Here the goal is a volume per atom of 21.29 Å³ for Zn2AlAgSe4 (I-42m), to within 0.20 Å³, by adjusting the share of Se replaced by S. I did the calculations with PET-MAD-S 1.6 in UPET. For this I'm restricted to runs at 0, 25, 50, 75 and 100 %.

First I tried 0 %. That gives 23.64 Å³. With the first run placed at one end of the range of settings and its result too high, all remaining candidates lie on a single side. Among them, 50 % comes next, and it gives 21.97 Å³. Fitting a straight line to the last two points puts the target near 70 %, so I ran the closest available setting, 75 %, and got 21.17 Å³. That meets the target within the tolerance, after three runs.